Aim: find the strain along [11-20] under uniaxial stress at which Zr2SiGeO8 (P3) has a volume per atom of 23.91 Å³, within 0.02 Å³, using PBEsol in VASP 6.6.1. The only available settings are -1.5, -0.75, 0, +0.75 and +1.5 %.

Starting at 0 % gives 23.99 Å³. Stretching a crystal usually gives it more volume. With the current value too high, the next setting is -0.75 %, which yields 23.91 Å³. This is within tolerance of the target, so the search ends.